## Biaxial strain in the (100) plane as a route to a target minimum direct gap in SiGe3O8 (Cmmm)

The question here is the biaxial strain in the (100) plane at which SiGe3O8 (Cmmm) attains a minimum direct gap of 1.38 eV, within 0.02 eV, and it is answered by calculations with AM05 in SIESTA. Prior to the calculations, PBE was used to relax the crystal structures. Runs could be performed at 0, +0.5, +1 and +1.5 % and at no other settings.

A first calculation at 0 % gives 1.63 eV. With the first run placed at the extreme end of the range and its result too high, the search could only move in one direction. +0.5 % was therefore tried next, giving 1.50 eV. Drawing a straight line through the last two results puts the target near +0.96 %, so the next run is at +1 %, the closest setting available. It gives 1.38 eV. That result is within the tolerance, and no further runs were needed.